Finding the strain along [1-100] under uniaxial stress at which InP (wurtzite) reaches a target mean nearest-neighbour distance

At what strain along [1-100] under uniaxial stress is the mean nearest-neighbour distance of InP (wurtzite) equal to 2.5891 Å, within 0.0010 Å? We answer with PBE runs in CP2K 2026.2. The available settings are limited to -1.6, -0.8, 0, +0.8 and +1.6 %.

Start at 0 %: the result is 2.5844 Å. So far the result is too low, and stretching a crystal usually moves its atoms apart. This points to +1.6 %, which gives 2.5891 Å. The result meets the target 2.5891 Å within the tolerance, so no further run is needed.